Finding a crystal with a set band gap among crystals that contain mercury

This search covers 11 crystals that contain mercury. It looks for a band gap of 1.08 eV, within 0.09 eV. Each run is a PBE+D3(BJ) calculation in the unnamed plane-wave code for a single candidate. Input data: the volume per atom of each candidate, from earlier calculations.

| candidate | volume per atom (Å³) |
|---|---|
| HgTe (P3_121) | 30.24 |
| HgTe (rock salt) | 27.54 |
| HgTe (P4/nmm) | 28.72 |
| HgSe (zinc blende) | 29.40 |
| HgH4C4N2Cl2 (C2/m) | 13.36 |
| HgS (rock salt) | 20.65 |
| HgC2S2N2 (C2/m) | 19.87 |
| HgTe (P3_221) | 30.22 |
| HgF2 (CdI2 type) | 15.90 |
| Hg3Se2S (P2) | 22.61 |
| HgC4F6 (P-1) | 15.43 |

Earlier results cover crystals that contain mercury. Within this group, the band gap is mostly smaller when the volume per atom is larger. This trend guides the next choice.

1. HgC4F6 is calculated first. It gives 3.58 eV.
2. The last result is too high. A crystal with a larger volume per atom is next. This is HgTe (rock salt), with a volume per atom of 27.54 Å³. It gives 0.00 eV.
3. A straight line through the last two results puts the target at a volume per atom of about 23.89 Å³. Among those left, Hg3Se2S comes nearest, at 22.61 Å³. It gives 0.00 eV.
4. Since the value is too low, HgF2 follows. Its volume per atom of 15.90 Å³ is smaller. The calculation gives 1.04 eV.

This is the crystal looked for. The search concludes.